**Finding the biaxial strain in the (010) plane that gives Fe7Pt (Cmmm) a chosen density of states near the Fermi level**

Suppose we need the density of states near the Fermi level of Fe7Pt (Cmmm) to be 0.99 states/eV per atom, within 0.01 states/eV per atom. We find the biaxial strain in the (010) plane that achieves this by calculating with PBEsol in GPAW 26.7.0 at one setting after another. Runs were not possible at arbitrary settings. We could use -2, -1, 0, +1 and +2 % and no others.

To start, we try 0 %, which gives 0.94 states/eV per atom.

This is too low, and a single run does not tell us which way to go. So we make a second run, at +2 %, which gives 0.99 states/eV per atom.

This meets the target within the tolerance, and the search stops here. All together, two runs were made.